Target: a c-axis lattice thermal conductivity at 300 K of 45 W/(m K) for GeO2 (rutile), within 1 W/(m K). I vary the biaxial strain in the (110) plane and calculate with PBEsol, using Quantum ESPRESSO 7.5. I have no settings other than 0, +0.5, +1 and +1.5 % to work with.

I begin with +0.5 % and get 49 W/(m K).

Above the target. To find the direction, I add a run at +1 %. It gives 44 W/(m K).

This result is within the tolerance, so no further runs are needed.

If interpolated between runs, 45 W/(m K) falls at about +0.900 %.